Finding the biaxial strain in the (0001) plane that gives W4TeSe7 (P3m1) a chosen effective hole mass

Let's find the biaxial strain in the (0001) plane at which the effective hole mass of W4TeSe7 (P3m1) hits 1.05 mₑ, within 0.02 mₑ. We use GPAW 26.7.0 with PBE+D3(BJ) for each run. The list of possible settings is short: 0, +1, +2 and +3 %. Nothing outside that list can be run.

We begin at +3 %, which gives 0.87 mₑ. Since the first run sat at one end of the range and its value was already too low, there is only one direction left to go. So we move to +1 %, which gives 1.04 mₑ. That is within the tolerance of the target, so the search ends here.